## Matching a set value of minimum direct gap in a screen of crystals that contain bromine

Among 9 crystals that contain bromine, one with a minimum direct gap of 2.81 eV, within 0.20 eV, was sought. The minimum direct gap was calculated for one candidate at a time with GPAW at the PBEsol+D3(BJ) level. Structural relaxation had been performed with r2SCAN+D3(BJ) before the calculations reported here.

The following table lists the candidates together with their known mean atomic mass.

```
candidate  structure  mean atomic mass (u)
AuBr        P4_2/ncm                   138
BeBr2           Ibam                    56
HBr           Cmc2_1                    40
BiBr3           C2/m                   112
SrPbBr4       P4/nmm                   102
GaCuBr4         P2/m                    75
BiBr            C2/m                   144
SiBr4         P2_1/c                    70
TeBr4       I4_1/amd                    89
```

Among crystals that contain bromine, a higher mean atomic mass has mostly been found together with a smaller minimum direct gap in earlier results. The choice of the next candidate is guided by this. HBr was calculated first, yielding a minimum direct gap of 4.71 eV. The value exceeds the target. Accordingly, SiBr4, whose mean atomic mass is higher at 70 u, was calculated next and yielded 4.21 eV. Since the last result was too high, a candidate with a higher mean atomic mass was taken. For SrPbBr4 (102 u), 2.79 eV was obtained. This crystal is therefore the one that was sought, and the search is ended.